The mean nearest-neighbour distance of MoTe2 (P6_3/mmc) should come to 2.7245 Å, within 0.0010 Å. I searched for the biaxial strain in the (0001) plane that does this, using rev-vdW-DF2 in VASP. We can only run it at -2, -1, 0, +1 and +2 %.

I started at +1 %. That gave 2.7380 Å. So far the value is too high. Since stretching a crystal usually moves its atoms apart, the next setting should be 0 %. It gives 2.7315 Å.

From the last two runs, a linear estimate gives roughly −1.1 %. So I ran −1 %, the nearest setting. That gave 2.7250 Å. This lies within the tolerance of the target. The search took three runs.